**Tuning the volume per atom of NbMo (Cmmm) through the pressure**

This section searches for the pressure at which NbMo (Cmmm) has a volume per atom of 16.126 Å³, within 0.050 Å³. The runs use PBEsol in SIESTA 5.4.2. No values are stored for settings other than 0, 4, 8 and 16 GPa.

At 0 GPa, the starting run gives 16.365 Å³. The value so far is too high. Since pressure lowers the volume per atom, the next run uses 8 GPa, which gives 15.848 Å³. The last two runs, joined by a straight line, point to about 3.7 GPa. The nearest setting available is 4 GPa, and it gives 16.097 Å³. That result is close enough to 16.126 Å³, and the search stops after three runs.